Target for GaCuO2 (Cmc2_1): density of 6.278 g/cm³, tolerance 0.020 g/cm³. The setting varied is pressure. Calculations use LDA in SIESTA 5.4.2. The available settings are 0, 2.5, 5, 7.5 and 10 GPa, and no others can be run.

The starting run, at 10 GPa, yields 6.575 g/cm³. As pressure raises the density, a value that is too high calls for a step toward 7.5 GPa. That run gives 6.476 g/cm³.

Straight-line estimate: 2.5 GPa. Next run at 2.5 GPa, the nearest available, returns 6.268 g/cm³. Close enough to the target of 6.278 g/cm³. Search finished.

All runs described above are listed below in the order they were made.

\begin{tabular}{lr}
\hline
pressure (GPa) & density (g/cm³) \\
\hline
10 & 6.575 \\
7.5 & 6.476 \\
2.5 & 6.268 \\
\hline
\end{tabular}